A search among crystals that contain arsenic for a chosen minimum direct gap

Among 12 crystals that contain arsenic, I looked for one with a minimum direct gap of 2.01 eV, within 0.08 eV, calculating the minimum direct gap with LAK in VASP for one candidate at a time. All structures had first been relaxed with PBEsol, and the calculations were made on those. The known values of mean atomic mass for the candidates are these:

| candidate | structure | mean atomic mass (u) |
|---|---|---|
| Al4InAs3P2 | R3m | 50.95 |
| Al6SbAs3P2 | P31m | 47.53 |
| AlBAs2 | R3m | 46.91 |
| CdSnAs2 | I-42d | 95.24 |
| AlInSbAs | Pm | 84.62 |
| Li2TaAsO6 | R-3 | 36.57 |
| AlGa6SbAs6 | Cm | 72.62 |
| Al5SbAs2P2 | R3m | 46.85 |
| GaInAs2 | P3m1 | 83.60 |
| AlInSbAs | Pmm2 | 84.62 |
| Al3SbAs2 | Imm2 | 58.76 |
| Al3BiAs2 | I-4m2 | 73.30 |

To choose the next candidate, I relied on earlier results for crystals that contain arsenic: those with a higher mean atomic mass mostly show a smaller minimum direct gap.

For AlInSbAs (Pmm2), the first candidate, the result was 0.86 eV.

As the value was too low, I moved to Al3SbAs2, whose mean atomic mass of 58.76 u is lower. It gave 1.66 eV.

The last two results, taken on a straight line, point to a mean atomic mass of about 47.45 u. With 47.53 u, Al6SbAs3P2 comes nearest of the remaining candidates, and its result was 2.53 eV.

A straight line through the last two results puts the target at a mean atomic mass of about 54.24 u. Of the candidates left, Al4InAs3P2 comes nearest, at 50.95 u, and it gave 2.03 eV.

This is the crystal sought. The search took four runs in total.